**Among crystals of four elements: which crystal has the minimum direct gap we need**

We look for a minimum direct gap of 0.462 eV, within 0.090 eV, among 13 crystals of four elements. The minimum direct gap is calculated with r2SCAN in the unnamed plane-wave code, one candidate at a time. From earlier calculations, each candidate has a known volume per atom. The table collects them.

```
candidate    structure  volume per atom (Å³)
Ba2SrSn3O9      P4/mmm                13.858
AlGa2Ag3O6        C2/m                11.644
YSc2Ga2N5         Imm2                11.411
Zn4CdSe2S3         R3m                21.935
Ca2TiSnO6       P4/mmm                12.217
Ga2In3As3P2        R3m                25.113
Mg2Zn3TeSe4        R3m                25.390
MgAg2SnSe4       I-42m                27.420
Zn6TeSeS4         P3m1                21.501
NaCa2Nb3O10     P4/mmm                14.101
Mg2BiSb3O12       Cmm2                11.577
SnPb4Te2S3        I4mm                29.580
HgPbTeSe          P3m1                38.026
```

We can lean on earlier results for crystals of four elements. In those, crystals with a larger volume per atom mostly had a smaller minimum direct gap. The choice follows this trend.

Our first calculation is for Mg2Zn3TeSe4. It gives 1.126 eV.

Too high. The next candidate should have a larger volume per atom. We choose SnPb4Te2S3, whose volume per atom is 29.580 Å³, and get 0.196 eV.

From the last two results, a straight line points to a volume per atom of roughly 28.382 Å³. We take MgAg2SnSe4, with 27.420 Å³, as the closest. It gives 0.468 eV.

The search is over after three runs: this crystal is the one we were looking for.